## Biaxial strain in the (0001) plane needed for a chosen volume per atom in InHg (R-3m)

This search finds the biaxial strain in the (0001) plane for which the volume per atom of InHg (R-3m) equals 25.639 Å³ within 0.050 Å³. Calculations: r2SCAN+SOC, the unnamed code. We can only run the calculations at -2.4, -1.2, 0, +1.2 and +2.4 %.

At -2.4 %, the first run gives 24.532 Å³.

The value so far is too low. Since stretching a crystal usually gives it more volume, the next setting is 0 %. It gives 25.232 Å³.

From the last two runs, a straight line hits the target at roughly +1.4 %. At +1.2 %, the closest setting, the result is 25.458 Å³.

A straight line through the last two points gives about +2.2 %. The nearest available setting is +2.4 %. It yields 25.611 Å³.

This lies within the tolerance of the target. The search took four runs.